The task is to find, among 11 crystals that contain mercury, one whose Young's modulus equals 98.7 GPa within 3.0 GPa. Calculations with MACE-MPA-0 in MACE are done one candidate at a time.

The table below gives the volume per atom of each candidate, taken from earlier calculations.

```
candidate                  volume per atom (Å³)
Zn2HgSeS2 (P3m1)                           23.4
Mg4HgSe2S3 (R3m)                           25.6
NiHgF3 (cubic perovskite)                  13.5
Zn2HgO3 (P3m1)                             14.2
Mg3HgSeS3 (P3m1)                           25.2
Be3HgO4 (I-42m)                             9.2
Zn3HgTeS3 (Cm)                             23.9
Mg6Cd2Hg2TeSeS8 (Pm)                       26.0
Mg2In2HgBi (Pm)                            25.7
Cd2Hg2TeS3 (P3m1)                          29.3
Hg4Se3S (Cm)                               30.1
```

Earlier results suggest a rule that holds for crystals that contain mercury. Where the volume per atom is larger, the Young's modulus is mostly lower. We follow this rule in choosing candidates. The starting candidate is Zn2HgSeS2. The value obtained is 54.7 GPa. This is too low. The next candidate should have a smaller volume per atom. We take Zn2HgO3, with a volume per atom of 14.2 Å³. It gives 71.2 GPa. The result lies below the target. We therefore turn to a crystal with a smaller volume per atom: Be3HgO4, at 9.2 Å³. Its value is 178.7 GPa. A straight line through the two latest results suggests a volume per atom of about 12.9 Å³. Since NiHgF3 lies nearest, at 13.5 Å³, it is calculated next. The value is 100.5 GPa. This is the crystal we were looking for.